At which biaxial strain in the (110) plane does the density of GaCuSe2 (I-42d) come to 5.572 g/cm³, within 0.008 g/cm³? This is determined with PET-OMat-S+D3(BJ) in UPET. Runs exist for 0, +0.75, +1.5 and +2.25 % and for no other setting.

Starting at +0.75 %, the result is 5.517 g/cm³. Because stretching a crystal usually lowers its density, a value that is too low calls for 0 %. This gives 5.568 g/cm³. The result matches the target of 5.572 g/cm³ within tolerance, and no further runs are needed.